Calculations with LDA in SIESTA 5.4.2 are used to find the number of layers at which the mean nearest-neighbour distance of P (Cmce) equals 2.225 Å to within 0.001 Å. Runs can only be made at the following settings: 1, 2, 3 and 5 layers.

The initial calculation is made at 5 layers and returns 2.236 Å. With 2 layers, the next run gives 2.232 Å. This follows from the first run, which used the outermost setting and returned a value that was too high, so only one side of the range was left to search. Not far enough yet. At 1 layer, further along, the value is 2.225 Å. This is within tolerance of the target, and the search ends.